Which of 9 crystals that contain gold has a minimum direct gap of 3.11 eV, within 0.07 eV? To find out, I calculated the minimum direct gap with HSE06 in VASP for one candidate after another.

From earlier calculations I already have the mean nearest-neighbour distance of every candidate. They are listed here:

| candidate | mean nearest-neighbour distance (Å) |
|---|---|
| Mg2GaAuS4 (I-42m) | 2.3554 |
| InAuS2 (R-3m) | 2.3712 |
| LaAuSe2 (Pnnm) | 2.5889 |
| GaAuS2 (R-3m) | 2.3310 |
| In3AuP2Te2 (P-4m2) | 2.6348 |
| Au2SiPbS4 (I222) | 2.2889 |
| Au2Se (Pn-3m) | 2.4094 |
| CaAu2SiS4 (I222) | 2.2721 |
| AlAuHg2S4 (I-42m) | 2.3749 |

In my earlier results for crystals that contain gold, those with a larger mean nearest-neighbour distance mostly have a smaller minimum direct gap. I used this to guide the choice, but only within crystals that contain gold.

I started with In3AuP2Te2, whose minimum direct gap came out as 0.17 eV.

To bring the value up, I turned to a crystal with a smaller mean nearest-neighbour distance. That was Au2SiPbS4, at 2.2889 Å, which gave 2.34 eV.

The value lies below the target, so I went on to CaAu2SiS4, whose mean nearest-neighbour distance is smaller (2.2721 Å). It gave 3.09 eV.

Since this result is within the tolerance, I stopped here. This is the crystal the search was for.